Which of 11 crystals that contain tungsten has a minimum direct gap of 0.661 eV, within 0.040 eV? To find out, the minimum direct gap is calculated with r2SCAN+rVV10 in VASP, one candidate at a time.

Earlier calculations supply one number per candidate, the formation energy:

| candidate | formation energy (eV/atom) |
|---|---|
| W4Te7Se (P3m1) | −0.13 |
| WMoTeSe3 (P3m1) | −0.54 |
| WMoTe2S2 (P3m1) | −0.54 |
| W2MoO6 (P3m1) | −2.09 |
| WSe2 (R3m) | −0.60 |
| W4Te7Se (Cm) | −0.14 |
| HfWO5 (I4mm) | −2.78 |
| TiWO5 (I4mm) | −2.57 |
| WMo3S8 (Imm2) | −1.04 |
| WTeSe (P-6m2) | −0.30 |
| WTeSe (P-3m1) | −0.31 |

Earlier results for crystals that contain tungsten show that those with a higher formation energy mostly have a smaller minimum direct gap. This guides the choice of the next candidate.

We begin with W2MoO6. Its minimum direct gap comes out as 1.359 eV. The result is too high. Aiming lower, we pick a candidate with a higher formation energy, namely WMoTeSe3 with −0.54 eV/atom, and obtain 1.309 eV. The value is above the target, so the next choice is W4Te7Se (Cm), with a higher formation energy of −0.14 eV/atom, and it gives 0.979 eV. Since the result is too high, the search turns to W4Te7Se (P3m1), whose formation energy is higher at −0.13 eV/atom. Its result is 0.650 eV. This crystal meets the target, and the search stops here.